Finding the biaxial strain in the (010) plane that gives WSnO5 (Amm2) the right strain normal to the plane

This search looks for the biaxial strain in the (010) plane that brings the strain normal to the plane of WSnO5 (Amm2) to 0.59 %, to within 0.10 %, using PBEsol in VASP 6.6.1. Because runs can only be performed at -2, -1, +1 and +2 %, the question comes down to choosing among these settings.

To begin with, a run at +2 % gives -1.04 %. So far the result is too low. Physics offers a guide here: a crystal that is stretched in a plane usually gets thinner across it. Following that hint, the next run uses +1 % and yields -0.53 %. A straight line through the last two runs reaches the target at about -1.2 %. The nearest available setting is -1 %, which gives 0.62 %. That is within the tolerance, so the search ends there, after three runs.

For reference, all of these runs are collected here in the sequence in which they were made.

\begin{tabular}{lr}
\hline
strain (\%) & normal strain (\%) \\
\hline
2 & -1.04 \\
1 & -0.53 \\
-1 & 0.62 \\
\hline
\end{tabular}